Among 11 crystals of space group C2/m, a crystal is sought whose formation energy lies within 0.0500 eV/atom of -2.4065 eV/atom. The formation energy is obtained candidate by candidate from vdW-DF-cx calculations in SIESTA. For each candidate, the mean nearest-neighbour distance has been determined in earlier calculations. These values are as follows.

| candidate | mean nearest-neighbour distance (Å) |
|---|---|
| HfW3N4 | 2.19 |
| NbPt2Se6 | 2.56 |
| Hf3NbSe8 | 2.60 |
| NbPt2S6 | 2.42 |
| GaIn2Sb2As | 2.83 |
| HfMo3N4 | 2.18 |
| NbBr4 | 2.53 |
| Nb2PdS6 | 2.41 |
| NbPt2Te6 | 2.74 |
| Ta2Se3S2 | 2.46 |
| LaAgW2O8 | 1.94 |

Within crystals of space group C2/m, earlier results suggest that the formation energy is mostly higher where the mean nearest-neighbour distance is larger. The candidates are chosen with this in mind.

The first candidate is HfMo3N4, whose formation energy comes out as -1.0944 eV/atom. The last result is too high, so a crystal with a smaller mean nearest-neighbour distance was taken next: LaAgW2O8, with a mean nearest-neighbour distance of 1.94 Å. It gave -2.4296 eV/atom. This crystal is therefore the one sought, and the search is concluded after two runs.